### Biaxial strain in the (100) plane and the minimum direct gap of GeO2 (rutile)

The task is to find the biaxial strain in the (100) plane that brings the minimum direct gap of GeO2 (rutile) to 1.36 eV. A deviation of up to 0.02 eV is accepted. We use PBE in CP2K 2026.2. Before these calculations, the structures were relaxed with a different method, PBEsol. Only the settings -0.75, 0, +0.75 and +1.5 % are available for runs.

The search begins at 0 %, with a result of 1.46 eV. This value is too high. With only one run, the direction is open. A second run at +1.5 % gives 1.27 eV.

A linear estimate from the last two runs points to about +0.79 %. We run the closest setting, +0.75 %, and get 1.36 eV. With 1.36 eV at +0.75 %, the target is met. This took three runs.